The task is to find the biaxial strain in the (100) plane at which the band gap of Si10GeSn (Cm) reaches 0.637 eV, within 0.003 eV. We answer this with r2SCAN calculations in VASP 6.6.1. Calculations are limited to this set: -3, -2, -1 and 0 %.

The first setting is 0 %, which gives 0.644 eV.

The first run used the setting at one end of the range, and its result was already too high. That leaves only the settings on one side, so the next run uses -1 %, which gives 0.636 eV.

That is close enough to 0.637 eV, and the search ends after two runs.